Which of 10 crystals that contain sulfur has a minimum direct gap of 1.96 eV, within 0.08 eV? Calculations in the unnamed code with HSE06+D3(BJ) answer this, one candidate after another. The crystal structures had been relaxed beforehand with a different method, PBEsol. The following table gives one known value per candidate, the mean atomic mass.

```
candidate  structure  mean atomic mass (u)
ReTeS          F-43m                   115
Cd6SeS5        P-4m2                    76
Cd4HgS5         Imm2                    81
ZnBeS2           R3m                    35
Zn6SeS5        P-4m2                    53
Hg6SeS5        P-4m2                   120
TiCdCu2S4      I-42m                    52
Sr2MgB2S6       C2/m                    38
Zn2GaCuS4      I-42m                    49
InS             Pnnm                    73
```

We use a rule from earlier results for crystals that contain sulfur. In these crystals, the minimum direct gap mostly falls as the mean atomic mass rises. So a higher mean atomic mass points to a smaller minimum direct gap.

1. First, Zn2GaCuS4 is calculated. Its minimum direct gap is 2.67 eV.
2. This is above the target. A higher mean atomic mass should help. InS has a mean atomic mass of 73 u, and its result is 2.31 eV.
3. The result is too high. The search moves to a higher mean atomic mass. The next candidate is Cd4HgS5, at 81 u. It yields 1.76 eV.
4. A linear estimate from the last two results points to a mean atomic mass of about 78 u. The closest remaining candidate is Cd6SeS5, with 76 u. Its result is 2.00 eV.

This crystal meets the target within the tolerance. No further candidates are needed.